**Screening films with (100) faces for a given electron affinity**

Target: electron affinity = 2.59 eV ± 0.05 eV. Candidates: 10 films with (100) faces. Method: HSE06 in VASP 6.6.1, one candidate per run. All calculations use structures previously relaxed with r2SCAN. For each candidate, the band gap is available from earlier calculations. The values are these:

```json
[
  {"candidate": "Sc3InN4(100)", "crystal structure": "I4/mmm", "film": "4.5 Å", "band gap (eV)": 2.274},
  {"candidate": "B2Te5(100)", "crystal structure": "I4/m", "film": "11.5 Å", "band gap (eV)": 1.217},
  {"candidate": "SnPbTeSe(100)", "crystal structure": "P4/nmm", "film": "8.8 Å", "band gap (eV)": 1.041},
  {"candidate": "Sn4PbTe4Se(100)", "crystal structure": "I4/mmm", "film": "4.4 Å", "band gap (eV)": 1.518},
  {"candidate": "Sr2ZrTiO6(100)", "crystal structure": "I4/m", "film": "11.2 Å", "band gap (eV)": 4.514},
  {"candidate": "InCd2CuS4(100)", "crystal structure": "I-42m", "film": "8.5 Å", "band gap (eV)": 1.961},
  {"candidate": "MnSeO3(100)", "crystal structure": "Pnma", "film": "12.0 Å", "band gap (eV)": 3.719},
  {"candidate": "Si2Ge3Sn(100)", "crystal structure": "Pmn2_1", "film": "8.1 Å, H-capped", "band gap (eV)": 1.841},
  {"candidate": "In3As2P(100)", "crystal structure": "Imm2", "film": "8.5 Å", "band gap (eV)": 1.667},
  {"candidate": "AlGa4Sb5(100)", "crystal structure": "Imm2", "film": "4.3 Å", "band gap (eV)": 1.665}
]
```

Rule from earlier results, limited to films with (100) faces: a larger band gap mostly goes with a smaller electron affinity. This rule guides the choice.

The first candidate is In3As2P(100), with an electron affinity of 3.73 eV.

Since the value lies above the target, MnSeO3(100) is chosen for its larger band gap of 3.719 eV. It yields 3.23 eV.

The result exceeds the target. The next candidate has a larger band gap: Sr2ZrTiO6(100) (4.514 eV), giving 2.59 eV.

With this result the crystal matches the target of 2.59 eV within the tolerance, and the search stops.